We sought the strain along [0001] under uniaxial stress at which the volume per atom of SrAu5 (P6/mmm) reaches 21.92 Å³, within 0.01 Å³, using PBE calculations in the unnamed plane-wave code. Within this study, runs can be made at -1.5, -0.75, 0, +0.75 and +1.5 % and at no other setting.

A first calculation at 0 % results in 21.88 Å³. At this stage the result was too low. It is known that stretching a crystal usually gives it more volume, so +1.5 % was chosen next, giving 21.98 Å³.

A straight line through the last two runs reaches the target at about +0.60 %. The nearest available setting, +0.75 %, gives 21.92 Å³. This lies within the tolerance, and the search for 21.92 Å³ ended after three runs.